**A search of crystals with the rutile structure for a specified density of states near the Fermi level**

Which of 8 crystals with the rutile structure has a density of states near the Fermi level of 0.476 states/eV per atom, within 0.005 states/eV per atom? We calculated the density of states near the Fermi level with WC in FLEUR, one candidate at a time. These calculations were performed on structures relaxed earlier with PBEsol.

The candidates and their previously known mean atomic mass are as follows.

| candidate | mean atomic mass (u) |
|---|---|
| RhO2 | 45 |
| OsO2 | 74 |
| RuO2 | 44 |
| NbO2 | 42 |
| Hf2N | 124 |
| PdF2 | 48 |
| IrO2 | 75 |
| VO2 | 28 |

Earlier results for crystals with the rutile structure show that those with a higher mean atomic mass mostly have a lower density of states near the Fermi level. This trend was used to guide the choice among the candidates.

The first candidate, NbO2, gives a density of states near the Fermi level of 0.494 states/eV per atom.

Since the result is too high, PdF2, whose mean atomic mass is higher at 48 u, was calculated next, giving 0.769 states/eV per atom.

The result for PdF2 runs counter to the rule of thumb, and the mean atomic mass therefore cannot be the only consideration. With the value above the target, the search moved to IrO2, a crystal with a higher mean atomic mass (75 u), which gives 0.477 states/eV per atom.

The result lies within the tolerance, and this crystal is therefore the one sought.